The aim was to identify, among 9 crystals of three elements, a crystal whose shear modulus equals 19.20 GPa to within 3.00 GPa. Calculations at the SevenNet-0 level were run with SevenNet 0.13.0 for one candidate at a time. The candidates are listed below together with their volume per atom, taken from earlier calculations.

```
candidate,structure,volume per atom (Å³)
Al5NiCu4,C2/m,13.737
Ca2PbH6,P-3m1,13.359
W2MoN3,Imm2,10.389
SnPb3S4,P4/mmm,26.556
Zn2SiO4,Cmmm,9.980
Al2WMo5,P-4m2,15.446
LaCuO2,P6_3/mmc,18.298
Zr2TiN3,P2_1/m,11.470
ThNa2F6,P-62m,13.619
```

Earlier results for crystals of three elements show that those with a larger volume per atom mostly have a lower shear modulus. This is used to guide the choice of candidates.

1. A first calculation for W2MoN3 gave 97.39 GPa.
2. Since the last result was too high, a candidate with a larger volume per atom was taken. For SnPb3S4 (26.556 Å³), 22.16 GPa was obtained.

The target of 19.20 GPa is thus met within the tolerance, and the search is concluded after two runs.